The goal is to find, among 8 arsenic-doped crystals, a crystal with a maximum gap near the Fermi level of 1.4 eV. A deviation of 0.1 eV is accepted. The maximum gap near the Fermi level of each candidate is computed separately with PBE in the unnamed code.

Earlier calculations give the change in volume per atom for every candidate. The following table lists them.

```
candidate	crystal structure	defect	change in volume (%)
Ga2InP3	Cm	As-doped, −3.6% biaxial strain in the (11-20) plane, cell of 24 atoms	0.608
MgCdS2	P3m1	As-doped, cell of 36 atoms	0.800
Si3Ge2	C2/m	As-doped, cell of 40 atoms	0.280
Sc2O3	R-3c	As-doped, cell of 40 atoms	4.040
Pb4SeS3	R-3m	As-doped, cell of 32 atoms	-0.252
Ga5InP6	Cm	As-doped, cell of 24 atoms	1.019
Cd6Te2SeS3	P31m	As-doped, cell of 36 atoms	0.450
HgTe	P3_221	As-doped, cell of 24 atoms	-3.809
```

Earlier results for arsenic-doped crystals show that those with a larger change in volume per atom mostly have a larger maximum gap near the Fermi level. This trend guides the choice of candidates.

We start with As-doped Si3Ge2. The calculation gives 0.5 eV.

The target is higher than this result. A candidate with a larger change in volume per atom is therefore chosen. As-doped Sc2O3, at 4.040 %, gives 1.4 eV.

This crystal meets the requirement. The search ends after two runs.